### Selecting from crystals of two elements a crystal with a chosen minimum direct gap

Which of 8 crystals of two elements reaches a minimum direct gap of 2.58 eV, within 0.10 eV, is settled by calculation. With LDA in VASP 6.6.1, the candidates are treated one at a time. What we know in advance is the mean atomic mass of each candidate, shown in the table below.

```
candidate  structure  mean atomic mass (u)
MgO         P4_2/mnm                    20
GeO2          P6_422                    35
CdF2        fluorite                    50
Si3N4          I-43d                    20
SiGe2          P-3m1                    58
La2S3           Pnma                    75
Al2Te3            Cc                    87
Ga2O3          P-3m1                    37
```

The choice is guided by what earlier results show for crystals of two elements: a higher mean atomic mass usually comes with a smaller minimum direct gap.

The search starts with La2S3. Its minimum direct gap is 0.73 eV. This is too low, so the next candidate should have a lower mean atomic mass: Ga2O3, with a mean atomic mass of 37 u. It gives 2.32 eV. By a linear estimate the target should lie at a mean atomic mass of about 31 u. No remaining candidate is closer than GeO2, at 35 u, and its result is 3.37 eV. At this point the search ends without a match. The results so far, together with the rule that guided the search, indicate that the crystal we want should have a mean atomic mass between 35 u and 37 u. None of the untried candidates falls in that range. The closest result came from Ga2O3, at 2.32 eV.